The target is a shear modulus of 28.5 GPa, within 3.0 GPa, among 11 crystals of the Cu3Au type. Each candidate is calculated separately with r2SCAN+rVV10 in VASP 6.6.1. Earlier calculations supply the following values of mean nearest-neighbour distance:

```
candidate,mean nearest-neighbour distance (Å)
HfAg3,2.96
ScIn3,3.17
Ru3W,2.71
Ni3Ge,2.49
Al3Ir,2.71
ZrNi3,2.62
InPt3,2.83
MnPt3,2.76
GaNi3,2.50
ZrIn3,3.15
CdPt3,2.83
```

Earlier results for crystals of the Cu3Au type show that those with a larger mean nearest-neighbour distance mostly have lower values of shear modulus. This guides the choice.

The search starts with GaNi3: 91.5 GPa. This is above the target. A candidate with a larger mean nearest-neighbour distance should help, and InPt3 has one, at 2.83 Å. Its result is 74.8 GPa. The value is too high, so ZrIn3 is tried next for its larger mean nearest-neighbour distance of 3.15 Å. It gives 21.6 GPa. Too low. Moving to a smaller mean nearest-neighbour distance, the next candidate is HfAg3 (2.96 Å), which yields 27.3 GPa. Being close enough to 28.5 GPa, this crystal ends the search.